Which strain along [110] under uniaxial stress brings Cu2ZnSnSe4 (I-4) to the set density

For Cu2ZnSnSe4 (I-4), the strain along [110] under uniaxial stress is varied until the density is 5.776 g/cm³ within 0.004 g/cm³. Each run is a PET-OMAD-S calculation in UPET. Possible settings: -2, -1, 0, +1 and +2 % only.

Run one is at 0 % and gives 5.752 g/cm³. Current result too low, and stretching a crystal usually lowers its density, so the search moves to −1 %. Result: 5.774 g/cm³. Target reached within the tolerance after two runs, so no further runs are needed.